Task: find which of 13 crystals with the zinc-blende structure has a minimum direct gap of 3.755 eV, within 0.200 eV. The minimum direct gap is calculated for one candidate at a time, with G0W0@PBE in VASP 6.6.1. Structures were not relaxed in these runs. They had been relaxed earlier with PBEsol.

For every candidate, the mean atomic mass is known in advance. It is given below.

| candidate | mean atomic mass (u) |
|---|---|
| BSb | 66 |
| AlN | 20 |
| MgTe | 76 |
| MgSe | 52 |
| SiSn | 73 |
| SiC | 20 |
| BeTe | 68 |
| AgBr | 94 |
| PbS | 120 |
| GaN | 42 |
| BN | 12 |
| TiGe | 60 |
| BaS | 85 |

Earlier results on crystals with the zinc-blende structure are used here. In that group, the minimum direct gap is mostly smaller where the mean atomic mass is higher.

The first run is on BN. It gives 11.058 eV. Above target. Next candidate: AgBr, whose mean atomic mass is higher at 94 u. Result: 2.228 eV. The last two results, on a straight line, point to a mean atomic mass of about 80 u. MgTe (76 u) is nearest and gives 3.711 eV. This crystal fits the target 3.755 eV. The search ends here, after three runs.